# Which pressure gives ZrTiS4 (P-3m1) the wanted density

For ZrTiS4 (P-3m1), the pressure is varied until the density reaches 3.672 g/cm³, within 0.009 g/cm³. Each value comes from r2SCAN+D3(BJ) in the unnamed code. Only the settings 0, 0.5, 1, 1.5 and 2 GPa are available for runs.

The first run, at 0 GPa, gives 3.534 g/cm³. Pressure raises the density. With the value so far too low, the search continues at 0.5 GPa, which yields 3.586 g/cm³. From a linear estimate the target lies at about 1.33 GPa. Running at the nearest setting, 1.5 GPa, yields 3.673 g/cm³. The result lies within the tolerance, and the search ends after three runs.